For ZnFeCoSi (F-43m), we look for the pressure that brings the lattice parameter a to 5.7403 Å, within 0.0050 Å. The runs are done with PET-OMat-S in UPET. Runs can only be done at 0, 3, 6 and 9 GPa. Nothing in between is available.

At 0 GPa, the first calculation yields 5.7790 Å. We know that pressure usually shortens the lattice parameters. With the value so far too high, the next setting to try is 3 GPa. It gives 5.7404 Å. This meets the tolerance, which ends the search after two runs.